Which of 12 crystals that contain phosphorus comes to an elastic constant C12 of 26.9 GPa, within 4.0 GPa? Calculations with PET-OMAD-S in UPET, made one candidate at a time, answer this.

I list below the formation energy of the candidates, as known from earlier calculations.

| candidate | structure | formation energy (eV/atom) |
|---|---|---|
| GaB2P3 | I-4m2 | -0.26 |
| Ir2P | antifluorite | -0.45 |
| Ga2In3Sb4P | R3m | -0.10 |
| Al5InP3N3 | P3m1 | -0.53 |
| TaP | WC type | -1.01 |
| Ga2In5P7 | R3m | -0.23 |
| ZnSnP2 | I-42d | -0.18 |
| Ga2In2Sb3P | P3m1 | -0.11 |
| Ta2Nb3P5 | R-3m | -0.63 |
| Ga3InAsP3 | P3m1 | -0.30 |
| Mo2AsP | P-6m2 | -0.53 |
| Al2PN | R-3m | -0.56 |

Earlier results show a tendency among crystals that contain phosphorus: a higher formation energy mostly goes with a lower elastic constant C12. This served as a guide for the choice. I began with ZnSnP2, which gave 54.1 GPa. With the result too high, a higher formation energy was called for, and Ga2In3Sb4P (-0.10 eV/atom) came next, giving 29.4 GPa. This crystal is the one that was sought, and the search ended after two runs.